We determine at what biaxial strain in the (0001) plane the density of AlInSbP (R3m) comes to 4.30 g/cm³ within a tolerance of 0.01 g/cm³. The calculations are carried out with PBE in GPAW 26.7.0. Runs are available at 0, +1.5, +3 and +4.5 % and at no other setting.

The first run, at 0 %, gives 4.39 g/cm³. As the current result is too high and stretching a crystal usually lowers its density, the search continues on the side this indicates, with +3 %. That run gives 4.20 g/cm³. Drawing a straight line through the two most recent results, we estimate that the target is reached near +1.4 %. We therefore run at +1.5 %, the closest available setting, and obtain 4.29 g/cm³. Since this falls inside the tolerance, the search ends, after three runs in total.

The following table gives every run of the procedure in the sequence in which it was performed.

| strain (%) | density (g/cm³) |
|---|---|
| 0 | 4.39 |
| 3 | 4.20 |
| 1.5 | 4.29 |